Finding the share of Te replaced by Se at which SrTe (rock salt) reaches a target electronic permittivity

The task is to tune the share of Te replaced by Se for SrTe (rock salt) until its electronic permittivity is 5.846, give or take 0.040. Each run is a PBEsol calculation in VASP 6.6.1. Only 0, 25, 50, 75 and 100 % can be used as settings.

First run: 75 %. Result: 5.646. Too low. With one point the direction is unclear. A second run at 100 % gives 5.413.

Draw a straight line through the last two points. It hits the target near 54 %. The next run is at 50 % and gives 5.862. This meets the target of 5.846. The search took three runs.